Matching a target density within a set of crystals of space group P4/mmm

Which of 11 crystals of space group P4/mmm has a density of 9.74 g/cm³, within 0.40 g/cm³? We calculate the density with PBE in the unnamed plane-wave code, one candidate at a time.

Before starting, here is the mean atomic mass of every candidate:

```
candidate	mean atomic mass (u)
KSiH	23
BiH4	43
Pd2IrSi2	92
MgZrC	43
GeSn6	112
Al6NiPt5	100
Ce3HfO8	61
Ca2SnN	53
W7Si	164
CaF	30
MnSb	88
```

Among crystals of space group P4/mmm, earlier results show the density mostly rising with the mean atomic mass: a higher mean atomic mass usually means a higher density. This guides the search.

For CaF, our first candidate, the calculation gives 1.42 g/cm³.

Since we are below the target, we move to a higher mean atomic mass and try Al6NiPt5, with a mean atomic mass of 100 u. This gives 11.45 g/cm³.

Drawing a straight line through the last two points, we expect the target at a mean atomic mass of about 88 u. We pick MnSb, whose mean atomic mass of 88 u is nearest, and get 6.30 g/cm³.

A straight line through the last two results puts the target at a mean atomic mass of about 96 u. Of the remaining candidates, Pd2IrSi2 (92 u) comes nearest, and it gives 9.89 g/cm³.

This is within the tolerance, so this crystal is the one we were looking for.